We search 13 films with (10-10) faces that contain magnesium for a crystal with a surface energy of 0.42 J/m², accepting deviations up to 0.04 J/m². Each candidate is calculated separately with SevenNet-0 in SevenNet. The following table lists the mean nearest-neighbour distance of each candidate, as known from earlier calculations.

```
candidate          crystal structure    film  mean nearest-neighbour distance (Å)
Li2Mg3Au(10-10)                P-3m1  12.0 Å                               2.8053
MgPdO2(10-10)                   R-3m   3.5 Å                               1.9968
CaMg2(10-10)                P6_3/mmc   5.4 Å                               3.2050
MgTe(10-10)                 wurtzite   4.0 Å                               2.7665
MgAl(10-10)                     R-3m  10.5 Å                               2.8417
Mg3N2(10-10)                P6_3/mmc   9.0 Å                               2.0679
YMgTl(10-10)                   P-62m  12.9 Å                               3.0118
BaMg2(10-10)                P6_3/mmc  11.4 Å                               3.3390
MgS(10-10)                    P6_3mc   3.5 Å                               2.3660
Mg3Zn2CdO6(10-10)               P31m  14.9 Å                               1.9847
Li5Mg(10-10)                   P-62m  18.3 Å                               2.9829
MgZnO2(10-10)                   R-3m   4.4 Å                               1.9178
MgO(10-10)                  wurtzite   8.6 Å                               1.9266
```

Since earlier results for films with (10-10) faces that contain magnesium show a lower surface energy mostly accompanying a larger mean nearest-neighbour distance, this relation serves as a guide in the search.

The calculation for YMgTl(10-10), the first candidate, yields 0.81 J/m². Because the last result is too high, we move to BaMg2(10-10), whose mean nearest-neighbour distance of 3.3390 Å is larger. The calculation yields 0.22 J/m². By a straight line through the last two results, the target lies near a mean nearest-neighbour distance of 3.2281 Å. CaMg2(10-10) comes closest among the rest (3.2050 Å) and gives 0.42 J/m². With this value inside the tolerance, the crystal sought has been found, and the search ends after three runs.